### Search over biaxial strain in its plane for a chosen minimum direct gap of Sb2SeS2 (single layer)

The question is which biaxial strain in its plane brings the minimum direct gap of Sb2SeS2 (single layer) to 0.987 eV, within 0.010 eV. Each run uses PBEsol+D3(BJ) in VASP. The structures used here were relaxed with r2SCAN in advance. Runs can be made at -1.5, 0, +1.5 and +3 % and at no other settings.

The search starts at +1.5 % and gets 1.027 eV.

The value exceeds the target, and the right direction is not yet clear. At -1.5 %, the result is 1.206 eV.

The change moved the result away from the target. At +3 %, on the opposite side, it is 0.952 eV.

Neither +1.5 % nor +3 % gives a result within tolerance of the target, 0.987 eV, although the target lies between their results. The nearer one is +3 % (0.952 eV). By a straight line between the two, the target would be reached at about +2.3 %.